The task is to find the share of P replaced by Sb for which the lattice parameter c of Ga5AsP4 (I-4) equals 6.024 Å, allowing 0.030 Å. Runs are done with PET-OMat-S+D3(BJ) in UPET 0.3.1. We are restricted to 0, 25, 50, 75 and 100 %. Any other setting cannot be run.

Starting at 75 % gives 5.901 Å. Result below target, direction not yet known. A further run at 100 % gives 6.039 Å. That meets the target of 6.024 Å within tolerance. No further runs needed. The runs, interpolated, would give exactly 6.024 Å at about 97.3 %.